Among 11 crystals that contain magnesium, one with a minimum direct gap of 1.96 eV within 0.10 eV is sought. Candidates are calculated one after the other with LDA using SIESTA. The crystal structures used in these calculations had previously been relaxed with PBEsol. Each candidate is listed below together with its mean atomic mass, which is already known.

```json
[
  {"candidate": "MgSiP2 (Pna2_1)", "mean atomic mass (u)": 29},
  {"candidate": "Mg3Zn2Se2S3 (R3m)", "mean atomic mass (u)": 46},
  {"candidate": "MgCd2Se2S (Cmc2_1)", "mean atomic mass (u)": 73},
  {"candidate": "Mg5ZnO6 (Cm)", "mean atomic mass (u)": 24},
  {"candidate": "MgTa2O6 (P-42_1m)", "mean atomic mass (u)": 54},
  {"candidate": "MgSe2O5 (C2/c)", "mean atomic mass (u)": 33},
  {"candidate": "Mg2SiO4 (Pbam)", "mean atomic mass (u)": 20},
  {"candidate": "Mg2SiGeO6 (R3)", "mean atomic mass (u)": 25},
  {"candidate": "MgZn2S3 (P3m1)", "mean atomic mass (u)": 42},
  {"candidate": "Mg4TeSe3 (Cm)", "mean atomic mass (u)": 58},
  {"candidate": "MgGaInO4 (R3m)", "mean atomic mass (u)": 39}
]
```

For crystals that contain magnesium, previous results suggest that the mean atomic mass and the minimum direct gap tend to move in opposite directions: those with a higher mean atomic mass mostly have a smaller minimum direct gap. This serves as a guide in the present search.

For MgSe2O5, the first crystal considered, the minimum direct gap comes out as 3.24 eV.

The result is above the target, which points to a crystal with a higher mean atomic mass. For MgTa2O6, with a mean atomic mass of 54 u, the value obtained is 3.21 eV.

Since the result exceeds the target, the next candidate is chosen with a higher mean atomic mass. This is MgCd2Se2S, with a mean atomic mass of 73 u, and its calculation yields 1.36 eV.

This value is too low, so a crystal with a lower mean atomic mass is considered next: Mg4TeSe3, whose mean atomic mass is 58 u. It gives 1.94 eV.

This crystal is therefore the one that was sought, and the search ends after four runs.